Among 13 films that contain tin, which one has a surface energy of 0.371 J/m²? The tolerance is 0.040 J/m². Candidates are calculated one after another with PBE in VASP 6.6.1. The table below gives the mean nearest-neighbour distance of each candidate, taken from earlier calculations.

| candidate | crystal structure | film | mean nearest-neighbour distance (Å) |
|---|---|---|---|
| Ni3Sn(0001) | P6_3/mmc | 8.5 Å | 2.5469 |
| CoSn2(101) | I4/mcm | 10.4 Å | 2.6381 |
| TiCo2Sn(110) | Heusler | 6.5 Å | 2.5212 |
| Li5Sn2(0001) | R-3m | 13.2 Å | 2.8181 |
| Mg2Sn(111) | antifluorite | 11.8 Å | 2.8910 |
| MgSnTeC(11-20) | R3m | 3.9 Å | 2.2489 |
| InNi2Sn(110) | Heusler | 6.7 Å | 2.6837 |
| CuAg2Sn(100) | Pmmn | 4.7 Å | 2.8144 |
| HfSnO4(010) | Cmmm | 6.9 Å | 2.0062 |
| SnO2(100) | Pbcn | 7.2 Å | 2.0306 |
| InAuSn(110) | I4mm | 4.7 Å | 2.9526 |
| Cu2AuPdSn2(100) | I4mm | 6.0 Å | 2.6676 |
| MgSnN2(11-20) | P-6m2 | 5.6 Å | 2.1156 |

Earlier results indicate a rule for films that contain tin. Those with a larger mean nearest-neighbour distance mostly show a lower surface energy. The search relies on this rule. First, CoSn2(101) is calculated. The result is 0.727 J/m². The value is above the target. The next candidate needs a larger mean nearest-neighbour distance. Mg2Sn(111) has 2.8910 Å and gives 0.439 J/m². From a linear estimate through the last two points, the target lies at a mean nearest-neighbour distance of about 2.9507 Å. InAuSn(110), at 2.9526 Å, comes closest and returns 0.375 J/m². This is the crystal that was looked for. No further candidates need to be checked.